Question: which of these 10 films that contain indium reaches a band gap of 0.475 eV, within 0.040 eV? I answer it by calculating candidates one by one with PBEsol in GPAW. For each candidate I already know the mean nearest-neighbour distance from earlier calculations:

| candidate | crystal structure | film | mean nearest-neighbour distance (Å) |
|---|---|---|---|
| Ga2InSb3(11-20) | P3m1 | 8.8 Å | 2.6686 |
| AgInTe2(11-20) | R3m | 8.8 Å | 2.7290 |
| ZnIn4(001) | – | 13 Å, Zn at the surface | 2.8814 |
| GaInAs2(11-20) | R3m | 8.3 Å | 2.4957 |
| InBP2(11-20) | P3m1 | 3.6 Å | 2.0291 |
| InAuSn2(110) | P4/mmm | 4.8 Å | 2.9941 |
| InAuPdSn(11-20) | P3m1 | 4.2 Å | 2.6852 |
| InTe(010) | C2/m | 8.9 Å | 2.8277 |
| In6SbAs5(010) | Cm | 13.1 Å | 2.6362 |
| KInS2(110) | I-42d | 5.1 Å | 2.6194 |

Among films that contain indium, a larger mean nearest-neighbour distance has mostly gone with a smaller band gap in earlier results, and this guides my choice.

1. First I calculate AgInTe2(11-20): 0.182 eV.
2. Too low. I move to a smaller mean nearest-neighbour distance and choose In6SbAs5(010) (2.6362 Å), which gives 0.487 eV.

That matches the target of 0.475 eV within the tolerance, so I stop here.